**Target formation energy in crystals of space group P4mm: a candidate search**

Which of 13 crystals of space group P4mm has a formation energy of -0.418 eV/atom, within 0.100 eV/atom? This was determined by calculating the formation energy of one candidate at a time in CP2K with PBE.

The following table lists the previously calculated mean nearest-neighbour distance of each candidate.

```
candidate,mean nearest-neighbour distance (Å)
PdPtGe2,2.57
WSO6,1.61
Sr2ZrTiO6,2.10
Mo2Si3Ge,2.61
LiZnAl,2.76
TiMoGe2,2.69
TaW2Mo,2.76
TaAlCoRh,2.56
ZnAlIn,2.73
AlAg2Ir2As,2.53
ZrHfPb2O6,2.15
BaCa2AsP,2.87
CoPtSiGe,2.45
```

For crystals of space group P4mm, earlier results show that a larger mean nearest-neighbour distance mostly goes with a higher formation energy. This was used to guide the choice.

For ZrHfPb2O6, taken as the first candidate, -2.549 eV/atom is obtained. To bring the result up, LiZnAl was tried, having a larger mean nearest-neighbour distance of 2.76 Å. It gives -0.001 eV/atom. A straight line through the last two results puts the target at a mean nearest-neighbour distance of about 2.66 Å. Of the remaining candidates, TiMoGe2 comes nearest (2.69 Å), and it gives -0.246 eV/atom. As the result is above the target, Mo2Si3Ge was chosen next for its smaller mean nearest-neighbour distance (2.61 Å). This gives -0.325 eV/atom. This crystal meets the tolerance and is the one that was looked for.